### Biaxial strain in the (001) plane required for a target strain normal to the plane of Si2Ge3SnN8 (Imm2)

The biaxial strain in the (001) plane is sought at which Si2Ge3SnN8 (Imm2) has a strain normal to the plane of -1.02 % within 0.20 %. Each run is a PBEsol calculation in VASP. Runs can be performed at -2, -1, +1 and +2 % and at no other setting.

A first run at +2 % yields -1.89 %.

The value so far is too low. Since a crystal that is stretched in a plane usually gets thinner across it, the next setting is -1 %, which gives 0.97 %.

By a straight line through the last two results, the target lies at about +1.1 %. Run at the nearest setting, +1 %: -0.95 %.

The target -1.02 % is met within the tolerance, which ends the search after three runs.